Out of 11 crystals of space group P2/m we seek one whose minimum direct gap is 2.338 eV to within 0.050 eV, computing the minimum direct gap for one candidate at a time with HSE06 in VASP 6.6.1.

The table below summarises the volume per atom for each candidate, taken from earlier calculations.

| candidate | volume per atom (Å³) |
|---|---|
| Sc2GaInN4 | 11.189 |
| ScAg2AsS4 | 19.218 |
| Pb3TeSe2 | 31.108 |
| ScAg2BiS4 | 21.033 |
| YSc2InN4 | 12.436 |
| ScInAg2S4 | 23.787 |
| HfCd4SiO8 | 12.017 |
| Cd4SiSnO8 | 11.870 |
| Cd4SiGeO8 | 11.199 |
| ScAg2SbS4 | 20.411 |
| Sc2AlInN4 | 10.925 |

Earlier results for crystals of space group P2/m show that those with a larger volume per atom mostly have a smaller minimum direct gap. This guides the choice of the next candidate.

Starting with ScAg2AsS4, the calculated minimum direct gap is 1.475 eV. Since the value is too low, the next crystal should have a smaller volume per atom. The choice is Sc2AlInN4, at 10.925 Å³, and it yields 2.712 eV. A straight line through the last two results puts the target at a volume per atom of about 13.432 Å³. Of the remaining candidates, YSc2InN4 comes nearest (12.436 Å³), and it gives 1.863 eV. A linear estimate from the last two results places the target near a volume per atom of 11.591 Å³. The closest remaining candidate is Cd4SiSnO8, with 11.870 Å³, which yields 2.320 eV. This crystal is the one that was looked for, so the search ends here.